At which biaxial strain in the (110) plane does the volume per atom of AlP (zinc blende) reach 19.85 Å³, within 0.05 Å³? LDA calculations in VASP answer this. The answer is limited to the computed settings, which are -1.2, 0, +1.2 and +2.4 %.

First run: 0 %, giving 20.15 Å³. The value so far is too high. Since stretching a crystal usually gives it more volume, the next run uses −1.2 %, which gives 19.84 Å³. The result lies within the tolerance, and the search stops here. Interpolating between runs gives about −1.16 % for exactly 19.85 Å³.